The question addressed was which of 9 crystals of space group C2 would have a maximum zone-centre phonon frequency without LO shift of 384 cm⁻¹ with a tolerance of 10 cm⁻¹. Calculations with PET-OMAD-S in UPET 0.3.1 were performed on one candidate at a time. The mean atomic mass of each candidate was already known and is listed in the following table.

```
candidate    mean atomic mass (u)
Ge3Sn3N8                    49.01
TiNbSi3Ge                   49.61
Cd6TeSe3S2                  91.92
Nb4AsP3                     67.43
TiVSi3Ge                    42.62
TiTaSi3Ge                   64.28
Zn4SiSn3As8                 77.82
Ti2CuW3                    118.47
ZrTiNb4N6                   49.56
```

The choice of candidates was guided by earlier results for crystals of space group C2, in which the maximum zone-centre phonon frequency without LO shift was mostly lower where the mean atomic mass was higher.

The search began with Ge3Sn3N8, which gave a maximum zone-centre phonon frequency without LO shift of 791 cm⁻¹.

To lower the result, a candidate with a higher mean atomic mass was selected, namely Cd6TeSe3S2 (91.92 u). It gave 270 cm⁻¹.

A straight line through the last two results put the target at a mean atomic mass of about 82.53 u. Of the candidates left, Zn4SiSn3As8 came nearest, at 77.82 u, and it gave 371 cm⁻¹.

A linear estimate based on the last two results gave a mean atomic mass of about 76.01 u. The candidate Nb4AsP3, with 67.43 u, was closest and resulted in 381 cm⁻¹.

This result identified the crystal that had been sought, after four runs.